### Which thickness of a film with (11-20) faces gives MgZnO2 (P3m1) the wanted electron affinity

I want the thickness of a film with (11-20) faces at which MgZnO2 (P3m1) has an electron affinity of 3.57 eV, to within 0.01 eV. To find it, I run PW91 calculations in SIESTA. For the calculations, I am limited to 4.9, 6.6, 8.2 and 9.9 Å.

My first calculation is at 4.9 Å, and the result is 3.36 eV. Starting from the extreme setting gave a value that is too low, so I move inward to 8.2 Å. The result is 3.57 eV. The result lies within the tolerance, and I end the search.